For AlIn3B2N6 (Cm), the pressure is varied until the volume per atom comes to 10.99 Å³ within 0.03 Å³. Method: r2SCAN, program: VASP. Only the settings 0, 2.5, 5 and 10 GPa are available for calculation.

Run 1, at 0 GPa: 11.15 Å³. Result so far: too high. It is known that pressure lowers the volume per atom. Accordingly, 5 GPa was run next and gave 10.83 Å³. By a straight line through the two latest results, the target lies at about 2.5 GPa. The run at 2.5 GPa, nearest to it, gives 10.98 Å³. The result lies within the tolerance of the target, so the search was ended after three runs.